The aim is to establish, by PBEsol calculations in VASP 6.6.1, the strain along [010] under uniaxial stress at which the mean nearest-neighbour distance of GeSnO4 (Cmmm) equals 1.926 Å to within 0.001 Å. The settings that can be calculated are -1.2, 0, +1.2 and +2.4 %. Values in between cannot be run.

We began at +1.2 %, which gives 1.932 Å. With the current result too high, the search moves to −1.2 %, because stretching a crystal usually moves its atoms apart. The new value is 1.926 Å. This is within tolerance of the target, so the search ends after two runs.